## Searching crystals of space group C2/m for a crystal with a target maximum zone-centre phonon frequency without LO shift

The task was to identify, among 11 crystals of space group C2/m, a crystal with a maximum zone-centre phonon frequency without LO shift of 181.2 cm⁻¹ ± 20.0 cm⁻¹. I calculated candidates one by one using PET-OMat-S in UPET. The table below gives the volume per atom of each candidate, taken from earlier calculations.

```json
[
  {"candidate": "LuYSc8Ga2N12", "volume per atom (Å³)": 11.8},
  {"candidate": "TiWSn6", "volume per atom (Å³)": 22.8},
  {"candidate": "V3CN2", "volume per atom (Å³)": 8.9},
  {"candidate": "Ni2AgAu", "volume per atom (Å³)": 14.4},
  {"candidate": "Zr4CN3", "volume per atom (Å³)": 12.4},
  {"candidate": "HfVCr4C4", "volume per atom (Å³)": 10.4},
  {"candidate": "TiVCr4C4", "volume per atom (Å³)": 9.8},
  {"candidate": "TiMo6", "volume per atom (Å³)": 15.8},
  {"candidate": "ZrVCr4C4", "volume per atom (Å³)": 10.5},
  {"candidate": "Zr5Hf2N7", "volume per atom (Å³)": 12.0},
  {"candidate": "Al5FeCu4", "volume per atom (Å³)": 13.8}
]
```

To choose among the candidates, I rely on earlier results for crystals of space group C2/m, which show that those with a larger volume per atom mostly have a lower maximum zone-centre phonon frequency without LO shift.

I started with Zr5Hf2N7 and obtained 503.5 cm⁻¹. To bring the value down, I picked TiMo6, with a larger volume per atom (15.8 Å³), and got 259.1 cm⁻¹. Since the value exceeds the target, I took TiWSn6, whose volume per atom is larger at 22.8 Å³. The result was 180.5 cm⁻¹. With this result inside the tolerance, I have found the crystal, after three runs.